Matching a target minimum direct gap within crystals that contain zirconium

I search 15 crystals that contain zirconium for a minimum direct gap of 1.913 eV ± 0.100 eV, calculating one candidate after another with optB88-vdW in VASP. For guidance, here is the mean atomic mass of each candidate, known beforehand.

| candidate | mean atomic mass (u) |
|---|---|
| ZrSeS (P3m1) | 67.4 |
| ZrAsBr (P3m1) | 82.0 |
| Ba3Zr2O7 (I4/mmm) | 58.9 |
| ZrRuN2 (R-3m) | 55.1 |
| CaZrO3 (cubic perovskite) | 35.9 |
| ZrSe2 (P4_2/nmc) | 83.1 |
| ZrPtSi (half-Heusler) | 104.8 |
| ZrS2 (CdI2 type) | 51.8 |
| Zr2HfTiO8 (P-42m) | 44.7 |
| Ba2ZrTiO6 (P4/mmm) | 51.0 |
| ZrSe2 (CdI2 type) | 83.1 |
| PbZrO3 (cubic perovskite) | 69.3 |
| ZrO2 (P4_2/nmc) | 41.1 |
| ZrSe2 (R-3m) | 83.1 |
| ZrSeO (P2_13) | 62.1 |

Within crystals that contain zirconium, earlier results link a higher mean atomic mass to a smaller minimum direct gap in most cases. I let this steer the search. My first run is for ZrSe2 (CdI2 type). The minimum direct gap is 1.036 eV. The result is below the target. Next is ZrSeS, whose mean atomic mass is lower at 67.4 u. It gives 1.222 eV. Below the target, so the next candidate should have a lower mean atomic mass. ZrRuN2, at 55.1 u, gives 0.736 eV. Against the rule of thumb, ZrRuN2 moved the value away from the target. The mean atomic mass does not decide everything. Since the value falls short, I move to a lower mean atomic mass and choose ZrO2 (41.1 u). The result is 4.124 eV. A straight line through the last two results puts the target at a mean atomic mass of about 50.2 u. Of those left, Ba2ZrTiO6 comes nearest (51.0 u), and it gives 1.960 eV. This crystal fits the requirement. Search complete.